The question here is at which strain along [0001] under uniaxial stress the volume per atom of CdHgTeS (P3m1) comes to 29.291 Å³, to within 0.020 Å³. Calculations with PBEsol in GPAW 26.7.0 are used to find it. The settings open to us are limited to -1.2, 0, +1.2 and +2.4 %, so only these can be considered.

The first run, at 0 %, gives 29.433 Å³.

The result is too high. Physics helps with the next choice here: stretching a crystal usually gives it more volume. Following this, we move to -1.2 %, which gives 29.303 Å³.

With this, the target of 29.291 Å³ is met within the tolerance, and we stop.